Question: at which pressure does TiNbRu2 (Heusler) reach a Fermi velocity of 3.700 ×10⁵ m/s, to within 0.010 ×10⁵ m/s? The answer comes from PBEsol calculations run in VASP. Runs exist for 0, 5, 10 and 15 GPa and for no other settings.

At 0 GPa, the first result is 3.422 ×10⁵ m/s.

At the end of the range, the first run gave a value that is too low. That leaves settings on one side only. Next is 5 GPa, which gives 3.513 ×10⁵ m/s.

A linear estimate from the last two runs points to about 15.3 GPa. We use 15 GPa, the closest setting available, and get 3.702 ×10⁵ m/s.

That is within the tolerance, so the search stops here.

All runs mentioned so far are collected below, in the order they were carried out.

```
pressure (GPa),mean Fermi velocity (×10⁵ m/s)
0,3.422
5,3.513
15,3.702
```